The objective was a mean nearest-neighbour distance of 2.606 Å (tolerance 0.002 Å) for Sc6As2S (C2/m), adjusted through the thickness of a film with (110) faces. Runs were done in UPET 0.3.1 with PET-OMat-S. No runs could be made outside the settings 3.5, 7, 10.6 and 14.1 Å.

The search started at 14.1 Å, which gave 2.621 Å. Since the first run was already at the limit of the range and gave too high a value, the remaining settings all lay in one direction. 10.6 Å was selected next. Result: 2.616 Å. The result moved toward the target without reaching it. The search continued to 7 Å, which gave 2.607 Å. That value lay within the tolerance, and the search was closed.

All runs from the steps above were collected in the table below, earliest first.

| thickness (Å) | mean nearest-neighbour distance (Å) |
|---|---|
| 14.1 | 2.621 |
| 10.6 | 2.616 |
| 7 | 2.607 |